# Control of mean nearest-neighbour distance in ZnO (wurtzite) by pressure

This study identifies, by calculation, the pressure required for the mean nearest-neighbour distance of ZnO (wurtzite) to equal 1.9704 Å within 0.0020 Å. All runs use PBE as implemented in VASP. No settings other than 0, 2, 4, 6 and 8 GPa were included in the calculations.

The first calculation, at 0 GPa, gives 2.0028 Å. The present value is too high. Because pressure usually brings the atoms closer together, the appropriate next setting is 4 GPa, and this yields 1.9837 Å.

A linear estimate from the two latest runs gives approximately 6.8 GPa. Running at the nearest available setting, 6 GPa, yields 1.9750 Å. The direction of the last step was correct but its size too small. Continuing to 8 GPa gives 1.9666 Å. The target of 1.9704 Å lies between the results for the adjacent settings 6 GPa and 8 GPa, yet neither falls within the tolerance. The closer of the two is 8 GPa, at 1.9666 Å, and linear interpolation places the target at approximately 7.1 GPa.